**Screening sheets that contain iodine by minimum direct gap**

Among 14 sheets that contain iodine, we look for one with a minimum direct gap of 4.38 eV, to within 0.10 eV. Candidates are calculated one after another with LDA in SIESTA.

Previous calculations supply the mean nearest-neighbour distance for all candidates. They are collected in the following table.

```
candidate                         form  mean nearest-neighbour distance (Å)
InI                       single layer                                 3.16
RbI                       single layer                                 3.52
LiIO4                     single layer                                 1.85
MgI2                          2 layers                                 2.90
MgIBr                     single layer                                 2.75
Cd2AsI                    single layer                                 2.65
CdI2       parallel, I over a deeper I                                 2.96
ZrIN                      single layer                                 2.39
HfIN                          2 layers                                 2.42
KI                        single layer                                 3.37
BiSbI6                    single layer                                 3.02
CuI                       single layer                                 2.58
YIO                           3 layers                                 2.58
PbI2                      single layer                                 3.19
```

Earlier results hold a useful trend for sheets that contain iodine. Their minimum direct gaps mostly rise with their mean nearest-neighbour distances, so a larger mean nearest-neighbour distance points to a larger minimum direct gap, and this guides the choice.

The calculation for MgI2, the first candidate, gives 3.97 eV.

The result is too low. With a larger mean nearest-neighbour distance of 2.96 Å, CdI2 is next and gives 2.52 eV.

Against the rule of thumb, CdI2 moved the value away from the target. The mean nearest-neighbour distance alone does not decide the outcome. Being below the target, this result points to a crystal with a larger mean nearest-neighbour distance. RbI, whose mean nearest-neighbour distance is 3.52 Å, gives 4.31 eV.

Its value matches the target of 4.38 eV within the tolerance, so this is the crystal we were looking for.